This experiment determines, with LDA in VASP 6.6.1, the biaxial strain in the (10-10) plane at which HfSi4GeN8 (R3m) has an effective hole mass within 0.006 mₑ of 0.732 mₑ. The protocol allows calculations at -3, -2, -1 and 0 % and at no intermediate or further settings.

First setting: 0 %. Result: 0.702 mₑ.

Since the result at the extreme setting was already too low, the search continues on the one remaining side with -1 %, which gives 0.735 mₑ.

The value is within the tolerance, which ends the search after two runs.